The strain along [111] under uniaxial stress is sought at which CoN (zinc blende) has a mean nearest-neighbour distance of 1.807 Å within 0.002 Å. Each run is an r2SCAN calculation in VASP 6.6.1. The accessible settings are limited to -3.6, -2.4, -1.2 and 0 %.

The search begins at 0 %, giving 1.827 Å. The current value is too high. It is known that stretching a crystal usually moves its atoms apart, so the search moves to −1.2 % and obtains 1.817 Å.

By a straight line through the last two results, the target lies at about −2.4 %. Run at the nearest setting, −2.4 %: 1.807 Å. This meets the target within the tolerance, and no further runs are needed.